The task is to find, among 13 crystals of space group Pm-3m, one whose shear modulus is 68 GPa, within 4 GPa. Candidates are calculated one after another with PBE in VASP. The table below lists the mean nearest-neighbour distance for each candidate, taken from earlier calculations.

| candidate | mean nearest-neighbour distance (Å) |
|---|---|
| Te | 3.2009 |
| Mn4P | 2.3359 |
| La3AlGe | 3.0987 |
| K8Te3Se | 3.4608 |
| Na3LiBr4 | 2.9640 |
| Mg3ZnSe4 | 2.7372 |
| GaIn3N4 | 2.3132 |
| Sn4Se3S | 3.0065 |
| Sc3SnB | 2.5210 |
| Ti3GaN4 | 2.1374 |
| Fe3PdN | 2.0889 |
| Sc3HfN4 | 2.2566 |
| HgRu3C | 2.2226 |

Among crystals of space group Pm-3m, a larger mean nearest-neighbour distance has mostly gone with a lower shear modulus in earlier results, and this guides which candidate we try. First up is K8Te3Se, which gives 7 GPa. The result is below the target, which points to a crystal with a smaller mean nearest-neighbour distance. For Na3LiBr4, with a mean nearest-neighbour distance of 2.9640 Å, the value obtained is 12 GPa. Because the result is too low, Sc3SnB is calculated next. Its mean nearest-neighbour distance of 2.5210 Å is smaller, and it yields 69 GPa. At 69 GPa, the result for Sc3SnB meets the target of 68 GPa. In total we needed three runs.